We look for the biaxial strain in the (001) plane that brings the mean nearest-neighbour distance of WClO2 (P4/mmm) to 2.0027 Å, allowing a tolerance of 0.0010 Å. The calculations use LDA in VASP. Calculations are available only at -0.8, 0, +0.8 and +1.6 %, so the answer has to be one of these settings.

The search opens with a run at 0 %, which gives 2.0126 Å.

With the value too high, the relevant fact is that stretching a crystal usually moves its atoms apart. Accordingly the next run uses -0.8 %, giving 2.0027 Å. The result is therefore acceptable and no further runs are needed.